Identifying, among crystals of space group Immm that contain rhodium, a crystal with a given lattice parameter b

Among 8 crystals of space group Immm that contain rhodium, a crystal with a lattice parameter b of 5.8101 Å, within 0.0300 Å, was sought by calculating the lattice parameter b of one candidate after another with PBEsol in GPAW.

The mean atomic mass of each candidate is already known and is listed in the following table.

| candidate | mean atomic mass (u) |
|---|---|
| Rh2Ir | 132.68 |
| Al3CoNiRh | 50.25 |
| Sc3RhC4 | 35.73 |
| NiRh2 | 88.17 |
| NiCu2Rh2 | 78.32 |
| AlCo2Rh | 61.94 |
| PdRh2 | 104.08 |
| Rh2Ru | 102.30 |

Earlier results for crystals of space group Immm that contain rhodium show that those with a higher mean atomic mass mostly have a smaller lattice parameter b, and this trend guided the choice.

The search begins with Rh2Ir, which gives 3.8054 Å. The result lies below the target, and the search moves to a lower mean atomic mass. For Al3CoNiRh (50.25 u) the calculation yields 5.8014 Å. This crystal is therefore the one that was sought, and the search ended there.